I looked for the biaxial strain in the (0001) plane that brings the band gap of LiAlO2 (R-3m) to 7.52 eV, within 0.04 eV, using r2SCAN+D3(BJ) in GPAW 26.7.0 and trying one setting after another. Before these calculations, the structures were relaxed with PBEsol. I should add that I can only run the calculations at -0.75, 0, +0.75 and +1.5 % and at nothing in between.

At 0 %, the first calculation came out at 7.40 eV. Since the result was too low and one point alone gives no direction, I added a run at +1.5 %, which came out at 6.96 eV. On a straight line through the previous two points the target falls at about -0.41 %. Taking the nearest setting, -0.75 %, gave 7.62 eV. No setting reached the target in the end. -0.75 % and 0 % are neighbours among the available settings, and 7.52 eV lies between their results, yet neither result falls within the tolerance. The closer of the two is -0.75 %, with 7.62 eV, and a straight line between them reaches the target at about -0.41 %.